### Finding the right formation energy among crystals of space group P4/mmm

Task: among 14 crystals of space group P4/mmm, find one with a formation energy of −2.035 eV/atom to within 0.090 eV/atom. Candidates are calculated one after another with PBE+D4 in CP2K.

Below is the mean nearest-neighbour distance per candidate, as found in earlier calculations.

\begin{tabular}{lr}
\hline
candidate & mean nearest-neighbour distance (Å) \\
\hline
CaLiO2 & 2.053 \\
AuSe3 & 2.596 \\
Na4SrTe2F2 & 2.634 \\
Rb2NaBiF6 & 2.397 \\
BaCa2BiN & 2.766 \\
TeSe & 2.993 \\
BiSe3 & 2.779 \\
Cs2CaH2Cl2 & 2.781 \\
Na4SrSe2F2 & 2.526 \\
Rb2CaH2Cl2 & 2.703 \\
CaAg2H2Cl2 & 2.328 \\
NaCaO2 & 2.386 \\
AgSe3 & 2.623 \\
CaCuO2 & 2.080 \\
\hline
\end{tabular}

In earlier results for crystals of space group P4/mmm, those with a larger mean nearest-neighbour distance mostly showed a higher formation energy. So we lean on the mean nearest-neighbour distance when choosing.

1. We started with AuSe3. Its formation energy comes out at 0.071 eV/atom.
2. The last result is above the target, so the search moves to a smaller mean nearest-neighbour distance. CaLiO2, with 2.053 Å, gives −2.018 eV/atom.

Good enough. CaLiO2 comes out at −2.018 eV/atom, so we stop here after two runs.